Choice of the pressure for a given maximum zone-centre phonon frequency without LO shift of Sr2ZnWO6 (Fm-3m)

Calculations with PBE in Quantum ESPRESSO are used to find at which pressure the maximum zone-centre phonon frequency without LO shift of Sr2ZnWO6 (Fm-3m) comes to 854 cm⁻¹, within 3 cm⁻¹. The choice of setting is limited to 0, 2, 4 and 8 GPa.

First run: 0 GPa, giving 839 cm⁻¹. The first run used a setting at one end of the range. Its result was too low. Only settings on one side remain, so the next run uses 4 GPa. It gives 865 cm⁻¹. A straight line through the last two runs reaches the target at about 2.3 GPa. The nearest available setting is 2 GPa. It gives 853 cm⁻¹. This lies within the tolerance. The search stops here, after three runs.